We want to find the pressure at which BeO (wurtzite) has an elastic constant C11 of 452.91 GPa, to within 3.00 GPa. The calculations use PBEsol in Quantum ESPRESSO 7.5. Calculations can be done at 0, 3, 6 and 12 GPa and at no other settings.

The first run, at 12 GPa, gives 494.58 GPa.

We started at the edge of the range and landed too high. From here the search can only go one way, so we try 6 GPa. This gives 466.93 GPa.

From a linear estimate, the target should lie near 3.0 GPa. The closest setting available is 3 GPa, giving 452.54 GPa.

That meets the target, so we stop after three runs.